Which biaxial strain in the (0001) plane brings the volume per atom of Pb4SeS3 (R-3m) to 26.082 Å³, within 0.040 Å³? Calculations with PBEsol in VASP can answer this. Please keep in mind that only -3, -2, -1 and 0 % can be computed. Intermediate settings are not accessible.

At 0 %, the calculation gives 26.350 Å³. At this point the result is too high. It is known that stretching a crystal usually gives it more volume, so the search moves to −1 %. This gives 26.107 Å³. That is close enough to the target of 26.082 Å³, and the search concludes after two runs.